## Which of the crystals of two elements has the wanted maximum zone-centre phonon frequency without LO shift

This search goes through 10 crystals of two elements to find a maximum zone-centre phonon frequency without LO shift of 720.3 cm⁻¹, within 20.0 cm⁻¹. We calculate the maximum zone-centre phonon frequency without LO shift with SevenNet-0 in SevenNet 0.13.0 for one crystal at a time.

For each candidate, the mean nearest-neighbour distance is already known from earlier calculations:

| candidate | mean nearest-neighbour distance (Å) |
|---|---|
| PdTe (NiAs type) | 2.822 |
| Si5C7 (Cm) | 1.719 |
| MgS (wurtzite) | 2.465 |
| CoCu (P2/m) | 2.475 |
| Fe3Co7 (Amm2) | 2.438 |
| Co2W (cubic Laves) | 2.481 |
| Th2Ag (I4/mcm) | 3.124 |
| ThRh3 (Cu3Au type) | 2.927 |
| ThSe2 (Pnma) | 2.989 |
| ZrS (rock salt) | 2.625 |

Earlier results for crystals of two elements guide the search. In these crystals, the maximum zone-centre phonon frequency without LO shift is mostly lower when the mean nearest-neighbour distance is larger.

The search starts with ZrS, whose maximum zone-centre phonon frequency without LO shift comes out as 186.9 cm⁻¹. The result lies below the target. We therefore turn to Si5C7, whose mean nearest-neighbour distance of 1.719 Å is smaller, and obtain 1016.3 cm⁻¹. Since the value is too high, we choose Fe3Co7, with a larger mean nearest-neighbour distance of 2.438 Å. The calculation gives 284.3 cm⁻¹. The search ends here without a match. The results so far, together with the rule that guides the search, place the wanted crystal at a mean nearest-neighbour distance between 1.719 Å and 2.438 Å, but none of the untried candidates falls in that range. The closest result is that of Si5C7, at 1016.3 cm⁻¹.